**On the choice of number of layers for a given electron affinity of ZrSe2 (CdI2 type)**

This search seeks the number of layers for which ZrSe2 (CdI2 type) has an electron affinity of 5.262 eV, with a tolerance of 0.008 eV. Each run is a PBE+D3(BJ) calculation performed in VASP 6.6.1. Calculations are available only at the following settings: 1, 2, 3 and 5 layers.

Starting at 5 layers, one obtains 5.298 eV.

The initial calculation was made at an extreme setting and produced a value above the target. This leaves only settings on one side, and the search proceeds to 3 layers, for which the result is 5.262 eV. This is within the tolerance around the target, and no further runs are needed. The search required two runs in total.